**Tuning the net spin moment per atom of CoPd (R-3m) through the share of Co replaced by Ni**

The aim is to find the share of Co replaced by Ni at which CoPd (R-3m) has a net spin moment per atom of 0.95 μB, to within 0.03 μB. Each run uses PBEsol in VASP. No setting other than 0, 25, 50, 75 and 100 % is available for a run.

A first calculation at 75 % yields 0.69 μB. Since the value is too low and one run cannot indicate the direction, 50 % is tried next and gives 0.83 μB. A straight line through the last two runs reaches the target at about 29 %. The nearest available setting is 25 %, which gives 0.96 μB. With 0.96 μB at 25 %, the requirement is satisfied. In total, three runs were made.